**Searching among crystals of four elements for a chosen volume per atom**

There are 13 crystals of four elements to choose from, and the target is a volume per atom of 15.11 Å³, within 0.80 Å³. Each candidate gets its own PET-OMAD-S calculation in UPET 0.3.1. Known values of mean atomic mass for all candidates are collected below.

```
candidate	structure	mean atomic mass (u)
TaNbAsP	Pmm2	94.94
Mg4PbSe2S3	I4mm	55.85
Si2GeSnO8	Immm	31.29
Mg4SbBr2N	I-4m2	49.10
MgZn3Si4N8	P1	27.80
Hf4Si3GeS4	I-42m	83.26
Si4Ge2SnC3	Cm	41.23
SnPb2Te2Se	P-3m1	144.55
AlIn2SbAs2	I-4m2	88.04
AlGa4InSb6	P3m1	95.94
AlCo2CuO4	C2/m	34.05
ZrTaNb4N6	P3m1	60.65
ReW2TeO12	Pmmm	54.59
```

Earlier results for crystals of four elements show that those with a higher mean atomic mass mostly have a larger volume per atom as well, which helps guide the choice. Starting with AlIn2SbAs2, the calculation gives 28.24 Å³. Since the value is above the target, Si2GeSnO8 follows, its mean atomic mass of 31.29 u being lower. It returns 9.29 Å³. A linear estimate aims at a mean atomic mass of about 48.72 u, and Mg4SbBr2N, at 49.10 u, is the nearest candidate remaining. It gives 20.77 Å³. A straight line through the last two results puts the target at a mean atomic mass of about 40.32 u. Of the candidates left, Si4Ge2SnC3 comes nearest (41.23 u), and it gives 15.09 Å³. This is the crystal the search was looking for, found after four runs.